**Search over share of C replaced by Si for a target Young's modulus of C (diamond)**

Calculations with Tersoff in LAMMPS are used to find the share of C replaced by Si at which the Young's modulus of C (diamond) comes to 831.85 GPa, within 50.00 GPa. The runs are limited to 0, 12.5, 50, 87.5 and 100 %, and no other settings can be calculated.

A first run was made at 50 %, giving 428.57 GPa. A second run at 87.5 % was needed, because the value was too low and one run alone gives no direction. It yielded 177.77 GPa.

Since the last step moved away from the target, a run on the other side, at 0 %, was made and gave 1201.88 GPa. Since the target falls between the values at 0 % and 50 %, a run at 12.5 %, between the two, was made and gave 803.39 GPa. The result lies within the tolerance of the target, and no further runs are made. In total, four runs were required.